Calculations with PBE in VASP are carried out at several settings of biaxial strain in the (0001) plane in order to determine where the volume per atom of Li2SbOF5 (P3_1) reaches 11.243 Å³, within 0.030 Å³. The set of admissible settings is restricted to -1.6, -0.8, 0, +0.8 and +1.6 %.

Starting at 0 %, the value obtained is 11.528 Å³.

The present value is too high. As stretching a crystal usually gives it more volume, the appropriate next setting is -0.8 %. The calculation at this setting gives 11.382 Å³.

Fitting a straight line to the two most recent runs gives an estimate of about -1.56 %. The nearest setting that can be used is -1.6 %, where the result is 11.241 Å³.

This result is within the tolerance, and the search ends after three runs.

The following table records every run described above, in the order of execution.

| strain (%) | volume per atom (Å³) |
|---|---|
| 0 | 11.528 |
| -0.8 | 11.382 |
| -1.6 | 11.241 |